### Setting the density of TaNb2C3 (R32) through the choice of strain along [0001] under uniaxial stress

We want the strain along [0001] under uniaxial stress at which TaNb2C3 (R32) has a density of 9.915 g/cm³, to within 0.010 g/cm³. The runs use PBEsol in the unnamed plane-wave code. The available settings are -1.5, 0, +1.5 and +3 %. There are no runs at any other setting.

First run, at 0 %: 9.837 g/cm³. We know that stretching a crystal usually lowers its density. With the current value too low, that points to -1.5 %, and the run there gives 9.921 g/cm³. That is within the tolerance, so the search stops here.